The question is which share of Ga replaced by Al gives Ga3Sb3As4P2 (Cm) a density of 4.59 g/cm³, allowing 0.04 g/cm³. It is settled by rev-vdW-DF2 calculations in VASP. Of all possible settings, only 0, 33.3, 66.7 and 100 % are covered by calculations.

At 33.3 %, the starting point, the result is 5.08 g/cm³. Since one run cannot show the direction, a second is made at 100 % after this high value. It returns 4.58 g/cm³. Here the result is close enough to 4.59 g/cm³ to fall within the tolerance, which ends the search. For exactly 4.59 g/cm³, interpolating between runs gives a setting of about 98.7 %.